We want to find, among 13 crystals that contain oxygen, one whose mean nearest-neighbour distance is 2.07 Å to within 0.02 Å. Each candidate is calculated in turn with PBE in GPAW.

The candidates and their known mean atomic mass are these:

```
candidate,mean atomic mass (u)
TaSbO5 (Cmcm),54.67
Si2GeSnO8 (Pmmm),31.29
ZrHf3O8 (C2/c),62.89
Mn2NiSnO6 (R3),38.33
YSbO4 (P2/c),45.78
ZnCdC2O6 (R-3),29.78
NaO (P-62m),19.49
LaCr2BO6 (R32),34.97
SrCeNiO4 (I4mm),50.06
PtO2 (fluorite),75.69
Ba2FeMoO6 (Fm-3m),52.24
SrCePdO4 (I4mm),56.88
SrHfO3 (P4/mbm),62.82
```

For crystals that contain oxygen, a higher mean atomic mass mostly goes with a larger mean nearest-neighbour distance, as earlier results show. We use this to choose among the candidates.

The search opens with TaSbO5, whose mean nearest-neighbour distance is 1.90 Å. The value lies below the target, so the next candidate should have a higher mean atomic mass. We choose ZrHf3O8 (62.89 u) and obtain 2.07 Å. It matches the target of 2.07 Å, and the search stops with this crystal.